Tuning the minimum optical phonon frequency of LuAuSn (half-Heusler) by pressure

Goal: a minimum optical phonon frequency of 126 cm⁻¹ (within 1 cm⁻¹) for LuAuSn (half-Heusler), reached by changing the pressure. Calculations were done with PBE in VASP. Runs were only possible at 0, 1, 2 and 3 GPa.

At 0 GPa, the first calculation gave 123 cm⁻¹. After the first run at the end of the range gave too low a value, the only settings left were on one side of it. We ran 1 GPa next. The result was 126 cm⁻¹. That result met the target of 126 cm⁻¹, and no further runs were made.